Using SevenNet-l3i5 in SevenNet 0.13.0, we searched for the biaxial strain in the (0001) plane at which InN (wurtzite) has a density of 6.56 g/cm³, within 0.01 g/cm³. Only 0, +0.5, +1 and +1.5 % are available as settings for the runs.

We started at 0 %. This gives 6.64 g/cm³. The current result is too high. Because stretching a crystal usually lowers its density, the search moved to +0.5 %, which gave 6.60 g/cm³.

The linear estimate is +1.00 %. The nearest setting we can use is +1 %. It gives 6.56 g/cm³. With 6.56 g/cm³ at +1 %, the target is met after three runs.

The table summarizes the runs described above in chronological order.

```
strain (%)  density (g/cm³)
0                      6.64
0.5                    6.60
1                      6.56
```